At which strain along [111] under uniaxial stress does the band gap of BP (zinc blende) come to 1.82 eV, within 0.01 eV? Calculations with GLLB-SC in GPAW are used to answer this. The calculations use geometries relaxed earlier with PBEsol. The available settings are limited to -1.5, -1, -0.5 and 0 %.

Starting at -0.5 %, the result is 1.76 eV. This is below the target, and one run does not show which direction raises it, so a second run is made at -1 %. It gives 1.70 eV. A linear estimate based on the last two runs gives roughly 0.00 %. The next run uses 0 %, nearest to that, and yields 1.82 eV. With this result the target of 1.82 eV is met within the tolerance, after three runs in total.